For Zr2Ni (I4/mcm) I look for the biaxial strain in the (100) plane that brings the density to 7.498 g/cm³, give or take 0.020 g/cm³, using PBEsol in VASP 6.6.1. Runs are possible at -1.5, 0, +1.5 and +3 % only, so I have to work with those points.

The first setting I try is 0 %. Result: 7.543 g/cm³.

Stretching a crystal usually lowers its density. With the current value too high, that points me to +1.5 %, and the run there gives 7.458 g/cm³. No setting reaches 7.498 g/cm³ within the tolerance. The neighbouring settings 0 % and +1.5 % give results on either side of it, but neither is close enough. The closest is +1.5 %, at 7.458 g/cm³. A straight line between the two results reaches 7.498 g/cm³ at about +0.8 %.